For VWSi2 (Pmm2), the biaxial strain in the (010) plane giving a density of 8.260 g/cm³ within 0.010 g/cm³ is located with PBE calculations in GPAW. Runs are restricted to 0, +1.2, +2.4 and +3.6 %, and no other settings can be used.

The calculation at 0 % yields 8.525 g/cm³. It is known that stretching a crystal usually lowers its density. With the current value too high, +2.4 % was therefore chosen next, and 8.358 g/cm³ was obtained. The linear estimate based on the last two runs is +3.8 %. Taking the nearest available setting, +3.6 %, yields 8.264 g/cm³. The target of 8.260 g/cm³ is thus met within the tolerance, and the search is concluded after three runs.